### A search among crystals that contain aluminium for a given formation energy

The aim of this search is to find which of 13 crystals that contain aluminium has a formation energy of −0.393 eV/atom, within 0.040 eV/atom. The formation energy is calculated for one candidate at a time with PBEsol in SIESTA.

Earlier calculations provide the mean nearest-neighbour distance for every candidate, as set out in the following table.

| candidate | structure | mean nearest-neighbour distance (Å) |
|---|---|---|
| LuYAl6 | P4/mmm | 2.94 |
| Al4SbAs2P | Cm | 2.45 |
| AlGaAsN | Cm | 2.08 |
| GaAlN2 | Cm | 1.91 |
| LuAl2InO6 | P4/mmm | 1.99 |
| CaMg2Al2 | Cm | 2.83 |
| TiTaAl9W | Fmm2 | 2.68 |
| LaAl4 | I4/mmm | 2.74 |
| AlInAsP | Pmm2 | 2.46 |
| Al2NiAg | Heusler | 2.62 |
| SrZrAl8 | C2/m | 2.74 |
| AlIn2AsP2 | Cm | 2.47 |
| NbV2Al | Ama2 | 2.49 |

For crystals that contain aluminium, a larger mean nearest-neighbour distance has mostly been accompanied by a higher formation energy in earlier results. This relation is used to direct the search. The first candidate is CaMg2Al2, whose formation energy comes out as −0.064 eV/atom. Since the value exceeds the target, the next candidate was chosen with a smaller mean nearest-neighbour distance. This is TiTaAl9W, at 2.68 Å, and the result was −0.311 eV/atom. From a linear estimate through the last two points, a mean nearest-neighbour distance of about 2.63 Å is expected to meet the target. Al2NiAg, with 2.62 Å, lies closest, and it gave −0.285 eV/atom. For Al2NiAg, the rule of thumb did not hold: the result moved away from the target. Evidently more than the mean nearest-neighbour distance is involved, and the search proceeds. Because the result is too high, a candidate with a smaller mean nearest-neighbour distance followed, namely NbV2Al with 2.49 Å. The calculated value is −0.121 eV/atom. The outcome for NbV2Al departs from the rule of thumb, as it moved away from the target. This shows that mean nearest-neighbour distance alone does not decide the matter. The search goes on. Since the value exceeds the target, the next candidate was chosen with a smaller mean nearest-neighbour distance. This is Al4SbAs2P, at 2.45 Å, and the result was −0.373 eV/atom. This crystal meets the requirement, and the search is accordingly closed.